## Biaxial strain in its plane needed for a given band gap in Bi2S3 (single layer)

At which biaxial strain in its plane does Bi2S3 (single layer) reach a band gap of 2.33 eV, within 0.02 eV? Runs with GLLB-SC in GPAW 26.7.0 answer this. All structures were relaxed with r2SCAN before these calculations. The grid of settings is fixed at -2, -1, 0, +1 and +2 %, so every run has to use one of these.

Run 1: 0 %, result 2.22 eV.

Below target. One run does not show which way to go, so +1 % is tried next: 2.11 eV.

Straight-line estimate: −1.0 %. Next run at −1 %, the nearest available, returns 2.33 eV.

The target is met within tolerance after three runs. No further runs.